Which pressure gives ReSeS (P6_3mc) a change in volume per atom of -6.30 %, within 0.20 %? Calculations with rev-vdW-DF2 in VASP 6.6.1 will tell us. Here the choice is fixed in advance: a run is possible at 1, 2, 3 and 4 GPa and at no other setting.

At 2 GPa, the first calculation comes out at -3.51 %.

Too high, then. With a single point there's no telling which direction helps, so we try 3 GPa and get -4.98 %.

A linear estimate from the last two runs points to about 3.9 GPa. Taking the nearest available setting, 4 GPa, we get -6.29 %.

Close enough to -6.30 %, and the search ends after three runs.

To keep track, the table below lists every run in the order we made them.

```
pressure (GPa)  change in volume (%)
2                              -3.51
3                              -4.98
4                              -6.29
```